The aim of this numerical experiment is to find the pressure at which the melting point of InPd (CsCl type) reaches 1442 K, within 30 K, using PBEsol calculations in VASP. Melting points come from a machine-learned potential, with a correction to PBEsol. The setup permits computations at 0, 2.5, 5, 7.5 and 10 GPa, and no further settings are included in the series.

Starting at 7.5 GPa, we obtain 1741 K.
This value is too high, and since a single run does not show which way to go, a second run is made at 5 GPa. It gives 1589 K.
Drawing a straight line through the two most recent results, we estimate that the target is reached near 2.6 GPa. We therefore run at 2.5 GPa, the closest available setting, and obtain 1437 K.
With this value inside the tolerance, the search is complete after three runs.

The runs described above are listed in the table below in the order in which they were carried out.

```
pressure (GPa)  melting point (K)
7.5                          1741
5                            1589
2.5                          1437
```